Here the search runs over 13 crystals of space group R3: the aim is a shear modulus of 25 GPa, within 3 GPa, and each candidate is calculated on its own with PBE in CP2K.

Here are the candidates alongside their volume per atom, as found in earlier calculations.

| candidate | volume per atom (Å³) |
|---|---|
| Zn2GePbO6 | 11.51 |
| GaInBi2O6 | 14.49 |
| HfZn2GeO6 | 10.86 |
| ScInO3 | 13.40 |
| Co3IrSi4 | 11.59 |
| Lu2InSbO6 | 14.34 |
| TiZn2GeO6 | 10.32 |
| CsNaPb2F6 | 21.19 |
| Ca2ZrHfS6 | 23.95 |
| GaIn2BiO6 | 13.32 |
| CoNi3Sn4 | 16.93 |
| Mg2ZrGeO6 | 11.13 |
| Mg2HfGeO6 | 11.03 |

The choice is guided by what earlier results show for crystals of space group R3: those with a larger volume per atom mostly have a lower shear modulus.

Beginning with Co3IrSi4, we obtain a shear modulus of 97 GPa.

Since the value is above the target, a crystal with a larger volume per atom comes next. Ca2ZrHfS6, whose volume per atom is 23.95 Å³, yields 25 GPa.

With that result, the search has found its crystal, after two runs.